The question here concerns TaB2 (P6/mmm): what pressure brings its volume per atom to 8.89 Å³, give or take 0.01 Å³? Calculations with PBEsol, carried out in VASP, provide the answer. In answering it, we can draw only on calculations at 0, 3, 6 and 9 GPa, the settings at which runs are possible.

The search opens with a run at 0 GPa, and the result is 9.05 Å³.

The result up to this point is too high. It is known that pressure lowers the volume per atom, so the setting has to be shifted accordingly, and with 6 GPa the calculation gives 8.89 Å³. Since this is within the tolerance, no further runs are needed, and the search ends after two runs.